**Searching among crystals that contain titanium for a crystal with a chosen degree of spin polarisation near the Fermi level**

Which of 12 crystals that contain titanium has a degree of spin polarisation near the Fermi level of 97.2 %, to within 4.0 %? The degree of spin polarisation near the Fermi level is calculated for one candidate after another with LAK in VASP 6.6.1. Relaxation of the structures had been done with PBEsol before this step.

For all candidates the mean atomic mass is known in advance, as the table shows.

| candidate | structure | mean atomic mass (u) |
|---|---|---|
| TiAu | Pmma | 122.4 |
| TiFeO3 | R-3 | 30.3 |
| TiPt4Mo | F-43m | 154.0 |
| Hf2Ti2VN5 | I4mm | 57.4 |
| TiAu | CsCl type | 122.4 |
| SrLaTiFeO6 | F-43m | 42.6 |
| TiAg3 | I4/mmm | 92.9 |
| TiCrCN | P4/mmm | 31.5 |
| TiMnRh2 | Heusler | 77.2 |
| TiVO4 | I-4m2 | 27.1 |
| TiAlCoRh | Pmmm | 59.2 |
| Ti3CrCN3 | Pm | 31.2 |

Guiding the choice is a rule from earlier results for crystals that contain titanium: as mean atomic mass rises, degree of spin polarisation near the Fermi level mostly falls.

For the first candidate, TiMnRh2, the degree of spin polarisation near the Fermi level comes out at 33.7 %. Since the result is too low, TiVO4 is chosen next for its lower mean atomic mass of 27.1 u, and it gives 100.0 %. That matches 97.2 % closely enough, so the search stops after two runs.